Which share of O replaced by Te gives the transverse speed of sound we want for SrO (rock salt)

The question for this entry: at which share of O replaced by Te does the transverse speed of sound of SrO (rock salt) reach 2.163 km/s, within 0.040 km/s? We answer it with PBEsol calculations in VASP 6.6.1. Only 0, 25, 50, 75 and 100 % are available as settings for a run.

At 100 % the result is 2.099 km/s.

With the first run at an end of the range and its value too low, there is just one side left to search. Next in line is 75 %, giving 2.275 km/s.

Between the neighbouring settings 75 % and 100 % the result passes through 2.163 km/s, but neither run lands within the tolerance. The nearest is 100 % with 2.099 km/s. A straight line between the two results puts the crossing at about 91 %. No setting is found.